Minimum direct gap of ScTeCl (single layer) as a function of strain along a shortest lattice vector under uniaxial stress

Question: at which strain along a shortest lattice vector under uniaxial stress does the minimum direct gap of ScTeCl (single layer) reach 2.163 eV, within 0.005 eV? The answer is obtained from PBEsol calculations in VASP. Calculations are available only at -2, -1, 0, +1 and +2 %.

At 0 %, the calculation yields 2.111 eV. The value falls short of the target. One run does not show which way to go, so the next is at -2 %, giving 2.160 eV. The deviation from the target 2.163 eV is within the tolerance, so the search stops here.